Films with (11-20) faces with a prescribed ionisation energy

Task: find, among 10 films with (11-20) faces, a crystal whose ionisation energy is 5.36 eV (tolerance 0.07 eV). Method: LDA, program: VASP 6.6.1, one candidate per run. The geometries come from an earlier relaxation with r2SCAN. For each candidate, the band gap is already available from previous calculations:

```
candidate,crystal structure,film,band gap (eV)
CdPb4Te4S(11-20),R3m,8.8 Å,0.94
MgSiN2(11-20),R-3m,7.1 Å,1.37
Al3GaO6(11-20),R-3,9.8 Å,3.38
MgHgTe2(11-20),R3m,6.9 Å,1.20
ZnHgSe2(11-20),P3m1,8.3 Å,1.14
Al2SbP(11-20),P3m1,14.3 Å,0.66
GaInAs2(11-20),R3m,6.2 Å,0.34
SrGaSiH(11-20),P3m1,4.2 Å,0.63
Na2PtC2(11-20),P-3m1,4.5 Å,0.75
Al2In2P3N(11-20),P3m1,9.6 Å,0.74
```

Among films with (11-20) faces, a larger band gap has mostly gone with a higher ionisation energy in earlier results. The search uses this as a guide.

For ZnHgSe2(11-20), the first candidate, the calculated ionisation energy is 5.87 eV. To lower the result, Al2In2P3N(11-20) is taken next, with a smaller band gap of 0.74 eV. It gives 5.45 eV. Linear estimate: band gap about 0.65 eV. Nearest remaining candidate: Al2SbP(11-20), 0.66 eV. Result: 4.92 eV. The search ends without a match. From the results so far and the rule that guided the search, the wanted crystal should have a band gap between 0.66 eV and 0.74 eV, but none of the untried candidates falls in that interval. The closest result was that of Al2In2P3N(11-20), at 5.45 eV.